To find a crystal among 14 crystals of space group F-43m that contain germanium with a maximum atomic spin moment of 2.534 μB (within 0.040 μB), candidates were calculated one after another at the PBEsol level using GPAW.

Table entries below give the density of states near the Fermi level of each candidate as known from earlier calculations.

```
candidate	DOS within 0.2 eV of the Fermi level (states/eV per atom)
MnAgPtGe	0.37
BeCoNiGe	0.62
Fe2CoGe	0.49
MnNiPtGe	0.61
MnNiRuGe	0.75
MnNiRhGe	0.80
MnCoAgGe	0.82
MnNiAgGe	0.47
MnFeAgGe	0.62
Mn2CoGe	0.82
MnFeCoGe	0.61
MnCoNiGe	0.95
MnNiPdGe	0.58
MnNiAuGe	0.59
```

Among crystals of space group F-43m that contain germanium, a higher density of states near the Fermi level has mostly gone with a smaller maximum atomic spin moment in earlier results, and the choice of candidates is guided by this.

Calculated first, MnNiRuGe has a maximum atomic spin moment of 3.202 μB.

Being too high, this led us to a candidate with a higher density of states near the Fermi level, namely Mn2CoGe (0.82 states/eV per atom), for which the calculation gives 2.557 μB.

This matches the target of 2.534 μB within the tolerance, so this crystal is the one in question.